Target for Zn2CuAu (Heusler): a uniaxial stress of 0.616 GPa, within 0.200 GPa. I change the strain along [111] under uniaxial stress and calculate each setting with PBE in VASP. For this, I am restricted to runs at -2, -1, +1 and +2 %.

Starting at −2 %, I get −2.992 GPa. So far the result is too low. I know that more stretching needs more tensile stress, so the next setting to try was +1 %. It gave 0.631 GPa. Good enough: the result is within tolerance, and I made two runs in total.